It was to be determined at which biaxial strain in the (001) plane the in-plane stress of ZnAg (CsCl type) comes to 0.86 GPa within 0.20 GPa. Calculations were performed with VASP 6.6.1 at the r2SCAN level. For this search, computations are limited to the settings -2, -1, +1 and +2 %.

The first run, at -1 %, gave -1.12 GPa. A value that is too low has been obtained up to this point. Since more stretching needs more tensile stress, the setting +2 % is selected next, and the result is 2.02 GPa. A straight line through the last two runs reaches the target at about +0.9 %. The nearest available setting, +1 %, was used next and gave 0.77 GPa. The tolerance is met, and the search is concluded with three runs in total.

The complete sequence of runs is given in the following table.

```
strain (%)  in-plane stress (GPa)
-1                          -1.12
2                            2.02
1                            0.77
```